**Search among crystals of two elements for a chosen density**

Among 12 crystals of two elements, one is sought whose density lies within 0.200 g/cm³ of 9.218 g/cm³. Candidates are calculated one after the other, using PBE in SIESTA 5.4.2. The table below gives the known mean atomic mass of every candidate.

\begin{tabular}{lr}
\hline
candidate & mean atomic mass (u) \\
\hline
NiO (zinc blende) & 37.3 \\
LiPd (WC type) & 56.7 \\
Ti7Nb (Im-3m) & 53.5 \\
Pb2C (Imma) & 142.1 \\
Al7Co (P-6m2) & 31.0 \\
GaPb (I-4m2) & 138.5 \\
InPb (I-4m2) & 161.0 \\
ScAs (rock salt) & 59.9 \\
AgPt (P4/mmm) & 151.5 \\
NbSi2 (P6/mmm) & 49.7 \\
MoC (P6\_3mc) & 54.0 \\
Cu3Ru (Fm-3m) & 72.9 \\
\hline
\end{tabular}

Earlier data on crystals of two elements link the mean atomic mass to the density. A higher mean atomic mass there mostly means a higher density. This directs the search. GaPb is calculated first. It gives 8.418 g/cm³. This is too low. A crystal with a higher mean atomic mass is next: AgPt, with 151.5 u. It gives 15.116 g/cm³. A linear estimate from the last two results gives a mean atomic mass of about 140.1 u. The closest remaining candidate is Pb2C, at 142.1 u. The result is 9.265 g/cm³. This crystal is the one sought. The search ends.